Target formation energy: -1.4489 eV/atom, within 0.0900 eV/atom. Candidates: 10 crystals that contain strontium. Calculated one by one, PBEsol, VASP.

Each candidate already has a calculated mean nearest-neighbour distance. The values are below.

| candidate | structure | mean nearest-neighbour distance (Å) |
|---|---|---|
| Sr2Ti2Bi2OF2 | I4/mmm | 2.42 |
| BaSrZrTiO6 | Pmm2 | 2.11 |
| SrHfSe3 | P4mm | 2.67 |
| BaSrRu2O6 | P4/mmm | 2.13 |
| SrCaHg4Bi4 | P2/m | 3.18 |
| SrCd2Si2 | P-3m1 | 2.75 |
| SrO | zinc blende | 2.40 |
| Sr2RuSnO6 | P4/mbm | 2.12 |
| SrTl | CsCl type | 3.48 |
| Sr3CaBr2N2 | Pm | 2.68 |

For crystals that contain strontium, a larger mean nearest-neighbour distance mostly goes with a higher formation energy. That is from earlier results. We use it to pick the next candidate. Began with SrO, which gives -2.6471 eV/atom. Too low a result points to a larger mean nearest-neighbour distance, and SrCd2Si2, at 2.75 Å, is calculated next, yielding -0.0264 eV/atom. Linear estimate: mean nearest-neighbour distance near 2.56 Å. Nearest remaining candidate is SrHfSe3, at 2.67 Å. Got -1.4431 eV/atom. This crystal is the one we wanted. Search done after three runs.